Target: a minimum direct gap of 0.561 eV, within 0.040 eV. Candidates: 13 sheets that contain tellurium. Each is calculated in turn with PBE+D3(BJ), using GPAW.

Known mean nearest-neighbour distances of the candidates, from earlier calculations:

\begin{tabular}{lrr}
\hline
candidate & form & mean nearest-neighbour distance (Å) \\
\hline
ZrTeSe & 2 layers & 2.75 \\
Mo2TeSe3 & single layer & 2.56 \\
CdPbTe2 & 2 layers & 2.89 \\
WTeSe & parallel, Te over Se & 2.60 \\
Bi2SbAsTe5Se & 2 layers & 2.94 \\
Sc3BiTe5Se & 2 layers & 2.81 \\
SnSb2Te2Se2 & single layer & 2.92 \\
GaInTeSe & parallel, Te over In & 2.64 \\
Ga5InTe6 & single layer & 2.59 \\
ScBiTeSe2 & turned 180°, Te over Sc & 2.83 \\
Pt2TeSeS2 & single layer & 2.49 \\
W2Mo2TeSe7 & 2 layers & 2.54 \\
Sb2Te2Se & parallel, Se over a deeper Te & 2.95 \\
\hline
\end{tabular}

For sheets that contain tellurium, a larger mean nearest-neighbour distance has mostly gone with a smaller minimum direct gap in earlier results, and the choice follows this.

First candidate: W2Mo2TeSe7, with 1.260 eV. The result is above the target. A larger mean nearest-neighbour distance is needed, so ScBiTeSe2 (2.83 Å) comes next and gives 0.379 eV. Linear estimate from the last two results: mean nearest-neighbour distance about 2.77 Å. The nearest remaining candidate, ZrTeSe at 2.75 Å, gives 0.558 eV. This crystal meets the target 0.561 eV, and the search ends.